**The share of Sn replaced by Si required for a set longitudinal speed of sound in Sn (diamond)**

For Sn (diamond), the longitudinal speed of sound depends on the share of Sn replaced by Si. Using PBEsol in VASP, we search for the share of Sn replaced by Si that gives 4.95 km/s, within 0.20 km/s. Consider only 0, 37.5, 50, 87.5 and 100 %, since runs at any other setting are not possible here.

The run at 37.5 % returns 4.45 km/s. Since the value is too low and one run does not fix the direction, a second point is taken at 87.5 %. It gives 7.11 km/s.

A straight line through the last two runs reaches the target at about 47 %. The nearest available setting is 50 %, which gives 4.99 km/s. The result is within the tolerance of the target value, so no further run is needed. The search took three runs.